To find the strain along [110] under uniaxial stress that brings the volume per atom of HfMo2 (cubic Laves) to 17.958 Å³ (tolerance 0.004 Å³), we ran a series of r2SCAN calculations in VASP. Within this study, runs can be made at -0.5, 0, +0.5 and +1 % and at no other setting.

Our initial setting of 0 % gives 17.898 Å³.

At this stage the result was too low. It is known that stretching a crystal usually gives it more volume, so +1 % was chosen next, giving 17.957 Å³.

The result agrees with the target of 17.958 Å³ within the tolerance, so the search stopped here.